The task is to find a formation energy of -0.7000 eV/atom, within 0.1000 eV/atom, among 11 crystals of space group Cmm2. Candidates are calculated one at a time using LDA in GPAW.

Below is the mean nearest-neighbour distance of each candidate, as obtained in earlier calculations.

```
candidate   mean nearest-neighbour distance (Å)
HfGe2SnO8                                1.9181
VCu3Se2S2                                2.2421
ZrSiGe2O8                                1.8436
HfGeSn2O8                                1.9552
Si2Ge3Sn2C                               2.2236
TiGeSn2O8                                1.9313
ZnAl2Se2S2                               2.3082
Si2Ge3Pb2C                               2.2507
HfSiGe2O8                                1.8432
WSiGe2O8                                 1.8417
ZrGeSn2O8                                1.9557
```

In earlier results for crystals of space group Cmm2, the mean nearest-neighbour distance and the formation energy mostly rose together, with a larger mean nearest-neighbour distance matching a higher formation energy. This informs which candidate comes next.

We begin with HfSiGe2O8, which gives -2.6366 eV/atom. The value is short of the target, so we pick Si2Ge3Sn2C, whose mean nearest-neighbour distance is larger at 2.2236 Å. The calculation gives 0.2572 eV/atom. Since the value is above the target, we turn to ZrGeSn2O8, with a smaller mean nearest-neighbour distance of 1.9557 Å. It returns -2.4300 eV/atom. The search ends without a match. From the results so far and the rule that guided the search, the wanted crystal should have a mean nearest-neighbour distance between 1.9557 Å and 2.2236 Å, but none of the untried candidates lies in that range. The closest result was that of Si2Ge3Sn2C, at 0.2572 eV/atom.